The question in this part is which of 10 films that contain cadmium has an electron affinity of 3.348 eV, within 0.040 eV, where the electron affinity is calculated for one candidate at a time with HISS in the unnamed code. The crystal structures used here had already been relaxed with HSE06 before these calculations were carried out.

The following table summarises the band gap of each candidate as known from earlier calculations.

| candidate | crystal structure | film | band gap (eV) |
|---|---|---|---|
| Mg2ZnCdSe4(100) | I-42m | 11.8 Å | 1.85 |
| Cd2SiSnP4(100) | I-4 | 8.6 Å | 1.66 |
| Zn2Cd2SeS3(11-20) | R3m | 8.0 Å | 3.22 |
| Mg2CdSeS2(010) | Cmc2_1 | 10.7 Å | 3.81 |
| Cd2SeS(110) | I-42d | 4.2 Å | 3.28 |
| Mg2CdHgTe4(11-20) | P3m1 | 4.6 Å | 3.26 |
| Cd3Hg2SeS4(100) | I-4m2 | 8.3 Å | 2.12 |
| CdSiN2(010) | Pna2_1 | 10.0 Å | 3.28 |
| CdSn4Se5(100) | I4/m | 9.3 Å | 1.17 |
| CdHg2Se2S(100) | Cmc2_1 | 6.4 Å | 2.63 |

Since earlier results for films that contain cadmium show that a larger band gap generally comes with a smaller electron affinity, this was used as a guide in the search.

The search begins with Mg2ZnCdSe4(100), for which the calculation gives 5.129 eV. The value is above the target, so the search moves to a candidate with a larger band gap. This is Mg2CdSeS2(010), whose band gap is 3.81 eV, and it gives 3.326 eV. This value is sufficiently close to the target, so this crystal is the one the search was aiming for.